In this example we want to find the pressure at which the lattice parameter a of NiCuAgSn (R3m) comes to 4.383 Å, within 0.009 Å. We answer this with calculations using MACE-MPA-0 in MACE. Only 0, 5, 10 and 20 GPa are available as settings for the runs, and any answer must be chosen from among them.

We begin with a first run at 0 GPa, which gives 4.407 Å. Because the current value is too high, we need to push it the other way. Here a basic physical fact helps: pressure usually shortens the lattice parameters. Following it, we choose 10 GPa and obtain 4.320 Å. Using a straight line through the last two points, we estimate that the target lies at about 2.8 GPa. The run at 5 GPa, the nearest available setting, yields 4.362 Å. Since 0 GPa and 5 GPa are neighbours and the target 4.383 Å lies between their results, there is nothing left to try, and neither result is close enough. The best we can offer is 5 GPa, with 4.362 Å. A straight line through the two results reaches the target at roughly 2.7 GPa.